**Biaxial strain in the (0001) plane as a control on the mean nearest-neighbour distance of ZrSnSeS3 (P3m1)**

Calculations with PET-MAD-S 1.6+D3(BJ) in UPET 0.3.1 are used to determine the biaxial strain in the (0001) plane at which ZrSnSeS3 (P3m1) has a mean nearest-neighbour distance of 2.5824 Å, to within 0.0010 Å. Calculations are available only at the following settings: -0.75, 0, +0.75 and +1.5 %.

Starting at +0.75 %, the result is 2.5956 Å. The current value is too high, and the physics offers a clear guide here: stretching a crystal usually moves its atoms apart. Following this, the search turns to 0 %, where the value is 2.5890 Å. Fitting a straight line to the last two results gives an estimate of about −0.75 %. The nearest available choice is −0.75 %, where the calculation returns 2.5824 Å. This meets the target of 2.5824 Å within the tolerance, which concludes the search after three runs.